Calculations with PBEsol in the unnamed plane-wave code are used to find the thickness of a film with (001) faces that gives PtSbAs (P2_13) a surface energy of 0.98 J/m², with a tolerance of 0.01 J/m². Runs are available at 6.2, 9.3, 12.4 and 15.6 Å and at no intermediate or further settings.

Starting at 15.6 Å, the calculated value is 1.07 J/m².

The first run used a setting at one end of the available range, and the result was too high. Only settings on one side are therefore left, and 12.4 Å was run next. It gave 1.06 J/m².

Continuing in the same direction to 9.3 Å gives 1.05 J/m², as the previous step was too short.

The last step went in the right direction but not far enough, so the next run is at 6.2 Å. It gives 0.98 J/m².

Since this is close enough to 0.98 J/m², the search is complete.